Question: which of 11 crystals that contain lithium has a Debye temperature of 557.09 K, within 10.00 K? The Debye temperature is calculated one candidate at a time with PET-OMAD-S in UPET 0.3.1. The table lists the mean nearest-neighbour distance of each candidate, taken from earlier calculations.

```
candidate	mean nearest-neighbour distance (Å)
LiTiAg2 (Heusler)	2.7388
Li13Ge5 (P-3m1)	2.5849
LiAl (Fd-3m)	2.7358
LiCu2AgTe2 (P-3m1)	2.6460
Li2TiMoO6 (R3)	1.8571
LiGaS2 (P-3m1)	2.4943
LiScTeS (Pmm2)	2.4958
LiAl2Ir (Heusler)	2.5938
Li9BiSb2 (Immm)	2.8166
Li4AgCl5 (R-3m)	2.5593
LiIn2Pd (Heusler)	2.8210
```

Earlier results for crystals that contain lithium show that those with a larger mean nearest-neighbour distance mostly have a lower Debye temperature. This guides the choice of the next candidate.

1. The search starts at LiScTeS, which gives a Debye temperature of 337.93 K.
2. Too low. Li2TiMoO6, whose mean nearest-neighbour distance is 1.8571 Å, is smaller in mean nearest-neighbour distance and gives 557.11 K.

This crystal is the one that was looked for, and the search ends.